For Al8C4S3O (R3m), the question is which biaxial strain in the (0001) plane gives a volume per atom of 15.20 Å³, to within 0.02 Å³. It is answered with PBEsol calculations in GPAW 26.7.0. No settings other than 0, +0.5, +1 and +1.5 % are available for calculation.

First run: 14.86 Å³ at 0 %. +0.5 % is chosen next because the value is too low and stretching a crystal usually gives it more volume. It gives 14.98 Å³. A linear estimate from the last two runs puts the target near +1.42 %. The closest setting available, +1.5 %, gives 15.21 Å³. This is within the tolerance, so the search ends.